Among 11 crystals that contain bismuth, a crystal with a volume per atom of 13.23 Å³, within 0.70 Å³, was sought. Candidates were calculated one after another using PBE in VASP. Each candidate is listed below with its mean atomic mass, which was known before the search.

```
candidate	structure	mean atomic mass (u)
SrMnFeBiO6	R3	50.3
Sr3BiN	Pm-3m	97.2
KZr2BiO6	Amm2	52.7
ZnNiBi2	P-3m1	135.5
Ti4GaBiC2	P-6m2	61.8
Ba6Bi2PN	P-3m1	128.7
Zn6InBi	R-3m	89.5
LuAl2BiO6	P4/mmm	53.4
NiPdBiSb	P3m1	124.0
Bi4TeSO4	P4/mmm	106.0
CaBi2O4	R3m	74.6
```

Among crystals that contain bismuth, a higher mean atomic mass had mostly gone with a larger volume per atom in earlier results, and the choice was guided by this.

Starting with Sr3BiN, the result was 29.06 Å³.

The value was too high. The search moved to a lower mean atomic mass with KZr2BiO6 (52.7 u), which gave 14.83 Å³.

To bring the value down toward the target, SrMnFeBiO6 was taken next for its lower mean atomic mass of 50.3 u. The result was 11.98 Å³.

The search ended without a match. Based on the results so far and the rule that guided the search, the wanted crystal was expected to have a mean atomic mass between 50.3 u and 52.7 u, but none of the untried candidates fell in that range. The closest result was that of SrMnFeBiO6, at 11.98 Å³.